Matching a target uniaxial stress in AlIn4P5 (R3m) through the strain along [0001] under uniaxial stress

To find the strain along [0001] under uniaxial stress at which the uniaxial stress of AlIn4P5 (R3m) comes to -2.35 GPa (within 0.20 GPa), I ran PBEsol calculations in VASP. Runs were only possible at -2, -1, +1 and +2 %, so the answer is limited to those points.

At -1 %, the first calculation comes out at -1.14 GPa.

The value so far is too high. Since more stretching needs more tensile stress, the next setting to try is -2 %, which gave -2.28 GPa. Close enough: the result is within tolerance, and two runs were needed in total.